Finding the right pressure for a chosen band gap in GeO2 (rutile)

We look for the pressure that gives GeO2 (rutile) a band gap of 4.056 eV, within 0.030 eV. Each run is an HSE06@PBE calculation in GPAW. A separate method, PBEsol, was used earlier to relax the crystal structures. Runs were possible at a fixed set of settings only. These were 0, 3, 6, 9 and 12 GPa.

The search begins at 0 GPa, with a result of 3.420 eV.

With 6 GPa, the value is 3.756 eV. This setting comes next because the first run, at one end of the range, gave a value that was too low. Only one side was left to try.

A straight line through the last two runs hits the target at about 11.4 GPa. The nearest available setting is 12 GPa. It gives 4.075 eV.

This is close enough to the target of 4.056 eV. The search stops after three runs.